### Matching a set mean nearest-neighbour distance within crystals that contain carbon

Among 17 crystals that contain carbon, the search looks for a mean nearest-neighbour distance of 2.4001 Å, within 0.0300 Å. Each candidate receives its own calculation with PBEsol in Quantum ESPRESSO 7.5.

The candidates and their known mean atomic masses are as follows.

| candidate | structure | mean atomic mass (u) |
|---|---|---|
| Hf2CN4 | P-3m1 | 60.7 |
| TiCrCN | P4/mmm | 31.5 |
| TiMoC | P3m1 | 51.9 |
| Ti4HgPbC2 | P-6m2 | 77.9 |
| CaAs2C | R-3m | 50.5 |
| CO2 | I-42d | 14.7 |
| Ti4CN3 | Pm-3m | 30.7 |
| Ta2MoCN2 | P-6m2 | 83.0 |
| Ge5C3 | Pmm2 | 49.9 |
| V3Al2WC2 | P3m1 | 51.8 |
| Pb5C3 | Pmm2 | 134.0 |
| Nb2SiC | R-3m | 56.5 |
| Ta2CrC2 | R-3m | 87.6 |
| TiNbCN | P4/mmm | 41.7 |
| Hf5B4C | R-3m | 94.8 |
| Zr2Hf2CN3 | R-3m | 74.2 |
| LaNbC2 | P4/mmm | 64.0 |

Among crystals that contain carbon, a higher mean atomic mass mostly goes with a larger mean nearest-neighbour distance, according to earlier results. The search uses this to choose candidates. Starting with CO2, the search obtains 1.3949 Å. That is too low, so the next candidate has a higher mean atomic mass: Pb5C3, with a mean atomic mass of 134.0 u. It gives 2.4009 Å. This matches the target of 2.4001 Å, and the search ends after two runs.